For In2SeS (single layer), the question is which biaxial strain in its plane gives a maximum zone-centre phonon frequency without LO shift of 286 cm⁻¹ within 2 cm⁻¹. Each run is a PET-MAD-S 1.6 calculation in UPET. The answer is limited to the computed settings, which are -1.2, 0, +1.2 and +2.4 %.

The search begins at 0 % with a result of 281 cm⁻¹.

Since the result falls short of the target and a single run cannot show the direction, -1.2 % is tried next. The result is 290 cm⁻¹.

Between the neighbouring settings -1.2 % and 0 %, the result crosses the target of 286 cm⁻¹, but both values miss the tolerance. Closest is -1.2 %, giving 290 cm⁻¹. A straight line through the two results meets the target at roughly -0.7 %.